Our aim is to find the pressure at which Pt2Si (I4/mmm) has a product of resistivity and mean free path of 11.24 ×10⁻¹⁶ Ω m², within 0.02 ×10⁻¹⁶ Ω m². To this end we carry out a series of PBE calculations in Quantum ESPRESSO 7.5. The only settings at which we can run the calculation are 0, 2.5, 5 and 10 GPa.

The first run, at 5 GPa, gives 10.96 ×10⁻¹⁶ Ω m². This is too low, and a single run does not tell us which way to move, so we make a second run at 0 GPa. It gives 11.24 ×10⁻¹⁶ Ω m². The result therefore lies close enough to the target of 11.24 ×10⁻¹⁶ Ω m², and we stop after two runs.